Among 12 crystals of space group P3m1 that contain sulfur, which one has a mean nearest-neighbour distance of 2.5278 Å, within 0.0100 Å? We calculate the mean nearest-neighbour distance one candidate at a time with LDA in GPAW. For every candidate the mean atomic mass is already known, and here it is:

\begin{tabular}{lr}
\hline
candidate & mean atomic mass (u) \\
\hline
Zn3HgSeS3 & 71.49 \\
Cd4TeS3 & 84.18 \\
Cd6Te2SeS3 & 92.07 \\
GeSn2Se2S & 83.34 \\
Ga2In2Se3S & 79.76 \\
Zn6Te2SeS3 & 68.55 \\
Hg6Te2SeS3 & 136.16 \\
Zn3BeS4 & 41.67 \\
Hf2TeSeS2 & 104.61 \\
NbVTeS3 & 61.27 \\
MgCdS2 & 50.21 \\
Zn3TeS2 & 64.64 \\
\hline
\end{tabular}

What guides the choice is a trend in earlier results for crystals of space group P3m1 that contain sulfur: where the mean atomic mass is higher, the mean nearest-neighbour distance is mostly larger too. Beginning with NbVTeS3, we get a mean nearest-neighbour distance of 2.4303 Å. Since that is too low, Ga2In2Se3S, with a higher mean atomic mass of 79.76 u, is next. Result: 2.5003 Å. The linear estimate from the last two results is a mean atomic mass of about 87.02 u. Of those left, Cd4TeS3 is nearest, with 84.18 u, and it comes out at 2.5209 Å. That matches the target of 2.5278 Å, so this is the crystal the search was after.